# Finding the share of Au replaced by Na that gives Au (bcc) the wanted volume per atom

I wanted to find the share of Au replaced by Na at which Au (bcc) had a volume per atom of 22.19 Å³, to within 0.90 Å³, and ran PET-OMat-S calculations in UPET to find it. The calculations could only be run at 0, 25, 50, 75 and 100 %.

The starting point was 25 %, and the run there gave 18.84 Å³. Too low, and one point was not enough to know the direction. A second run at 0 % gave 18.00 Å³. The result moved the wrong way, so the next setting was 50 %, on the opposite side. It gave 21.96 Å³. That matched the target of 22.19 Å³ within the tolerance, so I stopped.

Below is the full list of runs, in the same order as they were made.

\begin{tabular}{lr}
\hline
share replaced (\%) & volume per atom (Å³) \\
\hline
25 & 18.84 \\
0 & 18.00 \\
50 & 21.96 \\
\hline
\end{tabular}